For AlB2N3 (R32), which pressure gives a band gap of 3.365 eV, within 0.008 eV? We answer this with calculations in the unnamed plane-wave code, using HSE06. Before these calculations, the structures were relaxed with rVV10. Calculations can be run only at the following settings: 0, 0.5, 1 and 2 GPa.

The first run, at 0 GPa, gives 3.438 eV. With the first setting already at the limit of the range and its result too high, every remaining candidate lies on one side. Next in line is 0.5 GPa, with a result of 3.405 eV.

From the last two runs, a linear estimate places the target near 1.11 GPa. The run at 1 GPa, the nearest available, yields 3.360 eV. Since this is close enough to 3.365 eV, the search ends at this point.